I look among 10 crystals of space group P3m1 for one with a mean nearest-neighbour distance of 2.18 Å, to within 0.02 Å. Each candidate is calculated in turn with r2SCAN+rVV10 in VASP. For all candidates the mean atomic mass is known beforehand, as listed here:

\begin{tabular}{lr}
\hline
candidate & mean atomic mass (u) \\
\hline
HfSnSe2S2 & 86.5 \\
WMoTe2S2 & 99.9 \\
WMoTe3Se & 123.6 \\
Si7Ge & 33.7 \\
WSnSe4 & 103.1 \\
WSnS4 & 71.8 \\
WSnTe4 & 135.5 \\
GaB5SbN5 & 26.3 \\
Al2GaAs2N & 47.9 \\
ZrTiNbN3 & 45.7 \\
\hline
\end{tabular}

Among crystals of space group P3m1, a higher mean atomic mass has mostly gone with a larger mean nearest-neighbour distance in earlier results, so I let the mean atomic mass guide my choice.

First candidate: WMoTe2S2. Its mean nearest-neighbour distance comes out as 2.52 Å. The result is too high. Next is WSnS4, with a mean atomic mass of 71.8 u, which is lower. It gives 2.49 Å. Too high. I switch to a lower mean atomic mass, choosing GaB5SbN5 at 26.3 u: 1.73 Å. Linear estimate: a mean atomic mass of about 53.2 u. Among the remaining crystals Al2GaAs2N comes closest at 47.9 u. It gives 2.20 Å. That is within tolerance: Al2GaAs2N gives 2.20 Å. Total: four runs.